At what strain along [110] under uniaxial stress does the volume per atom of Si2GeC (P-4m2) reach 15.36 Å³, within 0.01 Å³? We answer this with PET-OMat-S calculations in UPET. The calculations can be done at -1.6, -0.8, 0, +0.8 and +1.6 %. No other settings are available.

The first try is at 0 %, and it gives 15.34 Å³. The last value was too low. Since stretching a crystal usually gives it more volume, the right move is toward +1.6 %. The result there is 15.44 Å³. Now we know the target lies between 0 % and +1.6 %. The next run is at +0.8 %. It gives 15.39 Å³. So no setting hits the target. The target, 15.36 Å³, falls between the results for 0 % and +0.8 %, two neighbouring settings, but both miss by more than the tolerance. The best we have is 0 %, which gives 15.34 Å³. A straight line between the two results would reach the target near +0.32 %.